**Determination of the strain along [001] under uniaxial stress at which HfO2 (P4_2/nmc) reaches a specified density**

The question addressed here is what strain along [001] under uniaxial stress gives HfO2 (P4_2/nmc) a density of 9.979 g/cm³, within 0.020 g/cm³. It is answered by a sequence of MACE-MPA-0 calculations in MACE. Calculations are available only at the following settings: 0, +1.5, +3 and +4.5 %.

Starting at +3 %, the value obtained is 10.094 g/cm³.

So far the result is too high. It is known that stretching a crystal usually lowers its density. The search therefore moves to +4.5 %, which yields 9.970 g/cm³.

The result is within the tolerance, so no further run is needed. In total, two runs were made.

By interpolation between the results, the setting for exactly 9.979 g/cm³ is estimated at about +4.39 %.